Among 11 crystals of space group Im-3, a crystal with a formation energy of -2.32 eV/atom is sought, within a tolerance of 0.02 eV/atom. Each candidate is calculated in turn, with PBE in VASP 6.6.1.

For each candidate, the volume per atom is available from earlier work and is summarised here.

| candidate | volume per atom (Å³) |
|---|---|
| ErFe4As12 | 17.0 |
| ErFe4Sb12 | 22.6 |
| HoCo4Sb12 | 22.9 |
| La12Ni6Pb | 28.4 |
| BaIn12Ni4 | 26.7 |
| TaAl12 | 17.3 |
| SmFe4P12 | 13.9 |
| CaTi4Cu3O12 | 10.4 |
| LaRu4As12 | 18.7 |
| Co4SnSb12 | 22.9 |
| Nd12Mn6Ga | 26.5 |

In earlier work on crystals of space group Im-3, crystals with a larger volume per atom have mostly shown a higher formation energy. The next candidate is chosen with this in mind.

For BaIn12Ni4, the first candidate, the calculation gave -0.08 eV/atom. The result exceeds the target. The next candidate is therefore CaTi4Cu3O12, whose volume per atom is smaller at 10.4 Å³. Its result was -2.31 eV/atom. The result matches the target of -2.32 eV/atom, so this is the crystal that was looked for. The search took two runs.